# Search for the pressure that gives Al3BN4 (Pm) the wanted density

At which pressure does the density of Al3BN4 (Pm) reach 3.38 g/cm³, within 0.01 g/cm³? This was determined with PET-OMat-S+D3(BJ) calculations in UPET. Only the settings 0, 2, 4, 6 and 8 GPa were accessible in the calculations.

The search begins at 0 GPa, where the result is 3.32 g/cm³. Given that pressure raises the density, and that the value so far is too low, the next setting is 2 GPa. It gives 3.35 g/cm³. A linear estimate from the last two points puts the target near 4.0 GPa, so the next run is at 4 GPa, the closest available setting. It yields 3.38 g/cm³. That is close enough to 3.38 g/cm³, and the search concludes after three runs.